The aim is to find the share of Sc replaced by Bi at which Sc2GeTe2Se2 (Pmm2) has a lattice parameter b of 6.05 Å, within 0.02 Å. The runs use PBE in VASP. The possible settings are 0, 25, 50, 75 and 100 %. Values between them were not calculated.

The search starts at 25 %. This gives 5.86 Å.
This falls short of the target. A second run is needed to find the direction. At 50 %, the value is 5.92 Å.
The step went in the right direction but fell short. At 100 %, further along, the value is 6.13 Å.
The last two runs define a straight line. It meets the target at about 81 %. The next run is at 75 %, the nearest setting. The result is 6.04 Å.
This is within the tolerance, and the search ended.